Among 11 crystals that contain sulfur, I looked for one with a shear modulus of 23.67 GPa within 0.70 GPa, calculating the shear modulus with PET-OMat-S in UPET for one candidate at a time.

The volume per atom of every candidate is known from earlier calculations and is given in the following table.

```
candidate,structure,volume per atom (Å³)
Pb5SeS4,R-3m,27.6
NbCr2AlS6,R3,17.9
AlGaIn2Se4S2,P1,22.9
Cd5HgSeS5,P31m,26.9
Ca3Se2S,P-6m2,25.7
Zn8Te3SeS4,P3m1,24.0
SrCaS2,P4/mmm,25.7
ZnHg3Se3S,R3m,27.9
Pt2WSnS8,C2/m,22.2
Rb4MoSe3S,R3m,37.4
Sn4TeSe2S5,Cm,26.5
```

The choice of candidates was guided by earlier results for crystals that contain sulfur, in which a larger volume per atom was mostly accompanied by a lower shear modulus. My first calculation was for Rb4MoSe3S, giving 6.50 GPa. With the result too low, I selected ZnHg3Se3S, which has a smaller volume per atom of 27.9 Å³. It yielded 16.80 GPa. A linear estimate from the last two results places the target near a volume per atom of 21.6 Å³. The nearest remaining candidate is Pt2WSnS8, with 22.2 Å³, which gave 23.46 GPa. This crystal is therefore the one I was looking for.